Crystals of space group P3m1 that contain selenium screened for a target effective hole mass

This search covers 12 crystals of space group P3m1 that contain selenium. The goal is an effective hole mass of 0.437 mₑ, within 0.010 mₑ. Candidates are calculated one at a time with PBEsol in VASP. For each candidate, the minimum direct gap is already known from previous calculations. The table collects them.

```
candidate	minimum direct gap (eV)
Be3Cd3SeS5	1.6
ZnPbSe2	1.3
Mg4TeSe3	1.6
Be3Cd3Se5S	1.1
Zn4Te3Se	0.6
Mg6Te2Se3S	1.5
Cd8SeS7	0.7
MgZn5Se3S3	1.5
Zn2Cd2Te2SeS	0.6
HgPb2Te2Se	0.6
Mg4Te2SeS	1.7
LiSbSe2	0.4
```

Earlier data on crystals of space group P3m1 that contain selenium help here. In these, the effective hole mass is mostly larger where the minimum direct gap is larger. This tells us which candidate to try.

Be3Cd3SeS5 is calculated first. Its effective hole mass is 0.554 mₑ. We are above the target. Next is Be3Cd3Se5S, with a smaller minimum direct gap of 1.1 eV. Its result is 0.426 mₑ. The result is below the target. The next candidate should have a larger minimum direct gap. We take ZnPbSe2, whose minimum direct gap is 1.3 eV. It gives 0.431 mₑ. The result is close enough to the target. This crystal is the answer.